Target minimum direct gap for CdS (zinc blende): a scan over thickness of a film with (110) faces

The aim is to find the thickness of a film with (110) faces at which the minimum direct gap of CdS (zinc blende) reaches 1.68 eV, within 0.02 eV. Calculations with PW91 in GPAW answer this. All calculations start from structures that PBEsol had already relaxed. Calculations could be carried out at 4.2, 6.2, 8.3 and 10.4 Å and at no other settings.

At 10.4 Å, the calculation yields 1.58 eV.

Since the first setting lies at one end of the range, a result that is too low leaves only one side open. The search moves to 8.3 Å. This run gives 1.69 eV.

This value meets the target of 1.68 eV within the tolerance. The search is complete.